Tuning the lattice parameter c of Sn2SeS3 (Cm) through the share of S replaced by As

We want the share of S replaced by As at which Sn2SeS3 (Cm) has a lattice parameter c of 6.461 Å, give or take 0.008 Å. To find it we run PET-OMat-S+D3(BJ) calculations with UPET. Keep in mind, though, that runs are possible at 0, 5.56, 8.33 and 16.67 % and nowhere in between.

We start at 8.33 %, which gives 6.494 Å. That's above the target. Since one run can't tell us the direction, we add a run at 5.56 %, which gives 6.461 Å. That is within the tolerance of the target, so the search stops here.